Aim: find the biaxial strain in the (0001) plane at which GaFe3Bi (R-3m) has an in-plane stress of 2.85 GPa (tolerance 0.30 GPa). Method: PBE, run in VASP. Only -1.6, -0.8, +0.8 and +1.6 % can be run, and nothing else is available.

At -1.6 % the result is -3.66 GPa. +0.8 % next, because the value is too low and more stretching needs more tensile stress. Result: 1.44 GPa. A straight line through the last two runs reaches the target at about +1.46 %. Nearest available setting is +1.6 %, which gives 2.71 GPa. That meets the target of 2.85 GPa within tolerance. No further runs needed.